Finding a wanted Debye temperature among crystals of three elements

The task is to find, among 10 crystals of three elements, a crystal whose Debye temperature is 185 K to within 30 K. I run PET-MAD-S 1.6 calculations in UPET 0.3.1 for one candidate after another.

From earlier calculations I already know the mean nearest-neighbour distance of each candidate:

\begin{tabular}{lrr}
\hline
candidate & structure & mean nearest-neighbour distance (Å) \\
\hline
Ca2BiCl & P3m1 & 2.900 \\
HfTiB2 & Pmc2\_1 & 2.116 \\
Si4GeC5 & R3m & 1.891 \\
Cd4TeSe3 & Pmm2 & 2.683 \\
NbSi3C4 & P3m1 & 1.918 \\
Al5Sb2P3 & Cm & 2.438 \\
ZrNbC2 & P4/mmm & 2.291 \\
Zr6CN5 & C2/m & 2.291 \\
K6HgTe4 & P6\_3mc & 3.222 \\
TaNbSe8 & P422 & 2.571 \\
\hline
\end{tabular}

Among crystals of three elements, a larger mean nearest-neighbour distance mostly goes with a lower Debye temperature, as earlier results show. This tells me which candidate to try.

First I calculate NbSi3C4, which gives 819 K.

To bring the value down, I go to a crystal with a larger mean nearest-neighbour distance: Cd4TeSe3 (2.683 Å). It gives 173 K.

With this crystal I have found the one with 185 K, after two runs in all.